Which of the 9 crystals of three elements reaches a minimum direct gap of 1.664 eV, within 0.070 eV? To answer this, PBE+D2 calculations in ABINIT are run for one candidate at a time.

For every candidate, the known mean atomic mass is given in the following table.

```
candidate  structure  mean atomic mass (u)
MoTeSe        P6_3mc                 100.8
GaAlP2          P3m1                  39.7
TiSiC2          P3m1                  25.0
GaAlN2          P3m1                  31.2
GaAlAs2         P3m1                  61.6
MgCdTe2        P-4m2                  98.0
Na2HCl          R-3m                  20.6
ZnCdTe2        P-4m2                 108.2
Sc4GeTe7       P-3m1                  95.5
```

Earlier results for crystals of three elements show that those with a higher mean atomic mass mostly have a smaller minimum direct gap, and this guides the choice.

The search opens with Sc4GeTe7, which gives 1.025 eV. Since the result is below the target, the next candidate has a lower mean atomic mass. The choice is GaAlAs2 (61.6 u), which gives 0.862 eV. This does not follow the rule of thumb: GaAlAs2 lies further from the target than before, so more than the mean atomic mass is involved. The search continues. With the result too low, GaAlN2 is chosen for its lower mean atomic mass of 31.2 u. It yields 2.764 eV. The last two results, joined by a straight line, point to a mean atomic mass near 48.8 u. Next is GaAlP2, whose mean atomic mass of 39.7 u is closest, and it gives 1.697 eV. After four runs, GaAlP2 reaches 1.697 eV and so meets the target of 1.664 eV.